### Finding a crystal with a set ionisation energy among films that contain tin

The task is to pick out, from 13 films that contain tin, a crystal whose ionisation energy is 4.58 eV within 0.10 eV. Candidates are run one after another with r2SCAN in VASP 6.6.1. Structures were relaxed beforehand with PBE. The candidates and their band gaps, known from earlier runs:

| candidate | crystal structure | film | band gap (eV) |
|---|---|---|---|
| SnCO4(100) | I-4 | 9.7 Å | 2.54 |
| SnGeSiC(11-20) | P3m1 | 7.5 Å | 0.33 |
| SnSiO4(010) | Cmmm | 9.8 Å | 1.67 |
| Si5SnC2(010) | Cm | 3.6 Å | 1.03 |
| SnPbTeS(010) | Cm | 6.6 Å | 0.56 |
| SnSe2(001) | Fd-3m | 11.1 Å | 0.45 |
| GeSn(0001) | R-3m | 7.2 Å, H-capped | 0.24 |
| Si2GeSnC2(100) | I-4m2 | 3.5 Å | 0.28 |
| PtSnSe4(110) | Imma | 5.4 Å | 0.23 |
| Si2Sn(010) | Imm2 | 18.6 Å, H-capped | 0.69 |
| SnS(010) | Pnma | 4.0 Å | 1.43 |
| Sn3N4(0001) | P6_3/m | 3.5 Å | 1.41 |
| SnSe(001) | rock salt | 12.1 Å | 0.72 |

In earlier results for films that contain tin, a higher ionisation energy was mostly found together with a larger band gap. This steers the choice.

For Si5SnC2(010), taken first, the calculated ionisation energy is 5.19 eV. Since the last result is too high, tried Si2Sn(010) (a smaller band gap, 0.69 eV) and got 4.58 eV. This crystal meets the target of 4.58 eV. Search ended after two runs.